At which strain along [100] under uniaxial stress does the volume per atom of V2PtP2Br2 (C2/m) come to 19.05 Å³, within 0.01 Å³? This is determined with PBE in CP2K. No settings other than -2, -1, 0, +1 and +2 % were considered in the runs.

Starting at 0 %, a value of 19.09 Å³ is obtained. So far the value is too high. -1 % is tried next, since stretching a crystal usually gives it more volume. It gives 19.05 Å³. This result lies within the tolerance, so no further runs are made.